The question is which strain along [001] under uniaxial stress brings the mean nearest-neighbour distance of MnFe4Co3 (Pm) to 2.4074 Å, within 0.0010 Å. Each run uses PBEsol in GPAW. The search is limited to runs at -1.5, -1, -0.5 and 0 %.

The first run, at 0 %, gives 2.4236 Å. The current value is too high. As stretching a crystal usually moves its atoms apart, the search steps to −1 % and obtains 2.4078 Å. That meets the target: at −1 %, the result is 2.4078 Å, against 2.4074 Å, after two runs.